For Ga6Sb3As2P (Pm), the share of Ga replaced by Al giving a Debye temperature of 290.9 K within 2.0 K is located with PET-OMat-S calculations in UPET. Calculations can be carried out only at 16.7, 66.7, 83.3 and 100 %.

The calculation at 83.3 % yields 325.5 K. Since the result is too high and one run does not show the direction, 100 % is tried next. The result is 337.2 K. The linear estimate based on the last two runs is 34 %. Taking the nearest available setting, 16.7 %, yields 291.8 K. Since the target is reached within the tolerance, the search is complete.